At which pressure does the mean nearest-neighbour distance of SnS2 (Fd-3m) reach 2.569 Å, within 0.001 Å? We answer this with r2SCAN calculations in VASP. Calculations can be done at 0, 1, 2 and 3 GPa only, which sets the resolution of the answer.

The first run, at 0 GPa, gives 2.577 Å.

Setting 2 GPa is tried next and gives 2.561 Å. The choice follows from the last result being too high, since pressure usually brings the atoms closer together.

A straight line through the last two runs reaches the target at about 1.0 GPa. The nearest available setting is 1 GPa, which gives 2.569 Å.

With this, the target is met and the search is complete.